Our task is to find the share of Pt replaced by Ni at which PtAs2 (Pa-3) has a density of states near the Fermi level of 0.183 states/eV per atom, within 0.010 states/eV per atom. We shall do this by running PBEsol calculations in VASP 6.6.1. You cannot pick any setting you like, though. A run can be carried out at 25, 50, 75 and 100 % only.

A first run at 50 % returns 0.210 states/eV per atom.

Too high, then. One run alone does not show the direction, so we also run at 25 %, which gives 0.151 states/eV per atom. Between the neighbouring settings 25 % and 50 %, the result passes the target of 0.183 states/eV per atom, yet neither lands within the tolerance. The search therefore ends without a match. The nearest result is 0.210 states/eV per atom, for 50 %, and interpolating in a straight line puts the target at about 39 %.